For TiTa2Co9 (P4/mmm), the pressure giving a density of 11.59 g/cm³, to within 0.02 g/cm³, was sought through a series of calculations with PBEsol in VASP. Calculations could be carried out only at 0, 2.5, 5, 7.5 and 10 GPa.

The run at 0 GPa came first and gave 11.47 g/cm³.

2.5 GPa was tried next and gave 11.58 g/cm³. It had been chosen because the value was too low and because pressure raises the density.

This met the tolerance, and the search stopped after two runs.